Screening crystals with the Heusler structure for a target density of states near the Fermi level

Among 8 crystals with the Heusler structure, the workflow seeks one with a density of states near the Fermi level within 0.020 states/eV per atom of 0.683 states/eV per atom, calculating the density of states near the Fermi level with v2-sregTM in VASP for one candidate at a time. Before these calculations, each structure was relaxed with r2SCAN. Candidates and their known mean atomic mass:

\begin{tabular}{lr}
\hline
candidate & mean atomic mass (u) \\
\hline
Ti2RuMo & 73.2 \\
NiPd2Sn & 97.6 \\
AgPd2Sn & 109.9 \\
LiPd2Sn & 84.6 \\
AuPd2Sn & 132.1 \\
Ti2CuMo & 63.8 \\
Ti2AlMo & 54.7 \\
Ti2NiMo & 62.6 \\
\hline
\end{tabular}

For crystals with the Heusler structure, the density of states near the Fermi level is mostly lower where the mean atomic mass is higher, according to earlier results. The next candidate is chosen on this basis.

1. Run 1: Ti2NiMo, giving 0.523 states/eV per atom.
2. Since the value is too low, the next candidate is Ti2AlMo, whose mean atomic mass is lower (54.7 u). Result: 0.694 states/eV per atom.

The search stops here, since this crystal matches 0.683 states/eV per atom.